Matching a target volume per atom within a set of crystals of space group Pmn2_1

The task is to identify, among 11 crystals of space group Pmn2_1, a crystal whose volume per atom equals 17.411 Å³ within 0.500 Å³. Calculations are performed with r2SCAN in VASP 6.6.1 for one candidate at a time. The candidates are listed below together with their mean atomic mass, which is known beforehand.

```
candidate	mean atomic mass (u)
LaLu2AlO6	61
GaInP2	62
InPd2P	90
SiCN2	17
CuAg2Pb	122
In2SeS	85
WSnO5	55
InPd2Sb	112
CoAsS	55
Si2Ge3Pb	80
NbWO4	57
```

The choice of candidate follows a trend seen in earlier results for crystals of space group Pmn2_1: where the mean atomic mass is higher, the volume per atom is mostly larger as well. For NbWO4, with which the search opens, the result is 11.436 Å³. To raise the value toward the target, a crystal with a higher mean atomic mass is chosen next: InPd2P, at 90 u, which gives 16.869 Å³. Because the last result is too low, we move to InPd2Sb, whose mean atomic mass of 112 u is higher. The calculation yields 19.553 Å³. With the target set at 17.411 Å³, the computed values and the rule behind the search indicate that the crystal sought should have a mean atomic mass somewhere between 90 u and 112 u. None of the untried candidates lies in that range, so the search ends after three runs. The result that came nearest was 16.869 Å³, obtained for InPd2P.